### Finding the biaxial strain in its plane that gives HfPt3Se8 (single layer) a chosen band gap

Calculations with PBEsol in GPAW are used to find out at which biaxial strain in its plane the band gap of HfPt3Se8 (single layer) equals 0.658 eV, within 0.006 eV. Only the following settings are available for runs: 0, +0.8, +1.6 and +2.4 %.

A first calculation at 0 % yields 0.608 eV. An initial calculation at the limit of the range gave a value below the target. Only settings in one direction are therefore left, and +1.6 % follows with 0.696 eV.

Drawing a straight line through the last two results, we expect the target near +0.91 %. We run at +0.8 %, the closest setting available, and obtain 0.655 eV. The value falls within the tolerance, so no further runs are needed. In all, the search took three runs.

For reference, all runs are collected in the following table in the order they were made.

| strain (%) | band gap (eV) |
|---|---|
| 0 | 0.608 |
| 1.6 | 0.696 |
| 0.8 | 0.655 |